# A search among films with (110) faces that contain titanium for a given density of states near the Fermi level

The aim is to find, among 9 films with (110) faces that contain titanium, one whose density of states near the Fermi level is 1.649 states/eV per atom within 0.030 states/eV per atom. Candidates are done one at a time, with PBEsol in Quantum ESPRESSO. Earlier calculations provide the mean nearest-neighbour distance of every candidate. The table shows them.

```
candidate	crystal structure	film	mean nearest-neighbour distance (Å)
ZrTi3N4(110)	P4/mmm	8.6 Å	2.0364
Ti(110)	fcc	7.2 Å	2.7742
Ti3Co2NiSi3(110)	Amm2	3.5 Å	2.3236
Ti2CuAu(110)	P4mm	9.0 Å	2.5899
ZrTiSi4(110)	F222	8.5 Å	2.5347
HfTiCrN3(110)	I4mm	4.3 Å	2.0289
ZrTi2CN2(110)	I4mm	4.4 Å	2.0788
HfTiNbN3(110)	I4mm	4.4 Å	2.1080
TiAg(110)	P4/nmm	6.1 Å	2.7676
```

Earlier results for films with (110) faces that contain titanium show that a larger mean nearest-neighbour distance mostly goes with a higher density of states near the Fermi level. This guides the choice among the candidates.

1. First comes ZrTi3N4(110), with a density of states near the Fermi level of 0.451 states/eV per atom.
2. This is below the target. A candidate with a larger mean nearest-neighbour distance is needed, and Ti(110) (2.7742 Å) is chosen. It gives 1.638 states/eV per atom.

This is the crystal sought. The search took two runs.